Matching a target minimum direct gap in Si3CO8 (C2/m) by varying the pressure

For Si3CO8 (C2/m), a minimum direct gap of 5.23 eV is wanted, within 0.01 eV. The pressure that gives it is found from HSE06@PBE calculations in GPAW. A separate method, PBE, was used earlier to relax the structures. No settings other than 0, 4, 8 and 12 GPa can be used for the runs.

The first run is made at 0 GPa. It gives 5.28 eV. Too high a value was returned by the first run. That run had been made at an extreme setting. For this reason the remaining candidates all lie on one side, and 8 GPa is taken next. The result is 5.15 eV.

By a linear estimate, about 3.1 GPa is needed. This is rounded to 4 GPa. There, 5.23 eV is obtained. The result is close enough to 5.23 eV, and the search is complete.